The question is which of 14 films with (001) faces that contain palladium has a surface energy of 1.173 J/m², within 0.030 J/m². The surface energy is calculated with EAM in LAMMPS 22 Jul 2025, one candidate after the other. The following table gives the known mean nearest-neighbour distance of the candidates. All values are from earlier calculations.

| candidate | crystal structure | film | mean nearest-neighbour distance (Å) |
|---|---|---|---|
| AuPd2(001) | Cmcm | 5.9 Å | 2.725 |
| Pd3Pt2(001) | Immm | 13.9 Å | 2.694 |
| Au4Pd(001) | C2/m | 6.0 Å | 2.727 |
| Pd2Pt(001) | I4/mmm | 5.9 Å | 2.733 |
| AuPd(001) | P2/m | 18.4 Å | 2.777 |
| Ni3Pd2(001) | C2/m | 10.9 Å | 2.515 |
| Pd2Pt3(001) | C2/m | 4.4 Å | 2.667 |
| NiPd(001) | C2/m | 8.6 Å | 2.547 |
| Ni2Pd(001) | C2/c | 8.4 Å | 2.534 |
| Fe2CoPd(001) | Cmcm | 6.1 Å | 2.472 |
| Pd(001) | Fd-3m | 4.8 Å | 2.552 |
| Au2Pd(001) | I4/mmm | 5.9 Å | 2.755 |
| NiPd3(001) | C2/c | 8.8 Å | 2.628 |
| FeCo2Pd2(001) | C2/m | 10.4 Å | 2.511 |

Earlier results for films with (001) faces that contain palladium show that those with a larger mean nearest-neighbour distance mostly have a lower surface energy. This guides the choice.

The first candidate is Pd2Pt(001). Its surface energy comes out as 1.388 J/m². Above the target, so we move to a larger mean nearest-neighbour distance. AuPd(001) has 2.777 Å and gives 1.185 J/m². This is the one that was looked for. The search stops after two runs.